For MgAl2SnO6 (R32), the pressure giving a band gap of 1.791 eV, to within 0.008 eV, was sought through a series of calculations with LDA in CP2K. The geometries used here came from an earlier relaxation with r2SCAN. Only the settings 0, 4, 8 and 12 GPa were open to calculation.

At 0 GPa, the starting point, the result was 1.682 eV.
The value from the first run was too low, and that run had already used a setting at the limit of the range. This left settings on one side only. The run with 8 GPa gave 1.789 eV.
The result lay within the tolerance around the target of 1.791 eV, so no further run was made.